**Si3Ge4Sn (R3m): the biaxial strain in the (10-10) plane that gives a wanted volume per atom**

We searched for the biaxial strain in the (10-10) plane that brings the volume per atom of Si3Ge4Sn (R3m) to 21.379 Å³ within 0.050 Å³, using LDA in VASP. The possible settings are -3.6, -2.4, -1.2 and 0 %, and no others.

A first calculation at 0 % yields 22.464 Å³. The value so far is too high. Since stretching a crystal usually gives it more volume, the next setting is -2.4 %, which gives 21.731 Å³. A straight line through the last two runs reaches the target near -3.6 %. The nearest available setting, -3.6 %, gives 21.372 Å³. This lies close enough to the target of 21.379 Å³, and the search is complete after three runs.